This section determines the strain along [111] under uniaxial stress that brings the transverse strain of Si3N4 (I-43d) to 0.139 %, to within 0.030 %, using PET-OMat-S+D3(BJ) as implemented in UPET. Calculations are available only at the settings -1.5, -0.75, +0.75 and +1.5 %.

At -1.5 %, the first calculation yields 0.265 %. It is established that a crystal that is stretched in one direction usually shrinks across it. Since the value so far is too high, the search moved to -0.75 %, where the calculation gave 0.131 %. That result is within the tolerance, and the search is complete after two runs. Interpolation between the runs suggests that 0.139 % is reached precisely at about -0.795 %.